Question: at which biaxial strain in the (001) plane does the strain normal to the plane of InAs (zinc blende) reach -0.98 %, within 0.20 %? Calculations with PBE in GPAW are used to find out. Calculations are limited to -2, -1, +1 and +2 %.

First run at +2 %: -2.18 %. Current value too low. As a crystal that is stretched in a plane usually gets thinner across it, -1 % is the setting to try now. It gives 1.07 %.

The last two runs, joined by a straight line, put the target near +0.9 %. Next is +1 %, the nearest available, with -1.11 %. That is within the tolerance of the target, so the search stops here.

Below are the runs, in the order they were done.

```
strain (%),normal strain (%)
2,-2.18
-1,1.07
1,-1.11
```